To find the biaxial strain in the (10-10) plane at which the Fermi velocity of PtRh (R-3m) comes to 4.33 ×10⁵ m/s (within 0.01 ×10⁵ m/s), I ran PBE calculations in SIESTA 5.4.2. Keep in mind that calculations could only be done for -4.5, -3, -1.5 and 0 %.

The first run, at 0 %, gives 4.07 ×10⁵ m/s. With the first run at the end of the range already too low, the search could only move one way. Running -1.5 % gave 4.17 ×10⁵ m/s. Based on a straight line through the previous two runs, about -3.9 % should do it. Running at -4.5 %, the nearest option, gives 4.34 ×10⁵ m/s. That is within tolerance of the target, so the search stops here.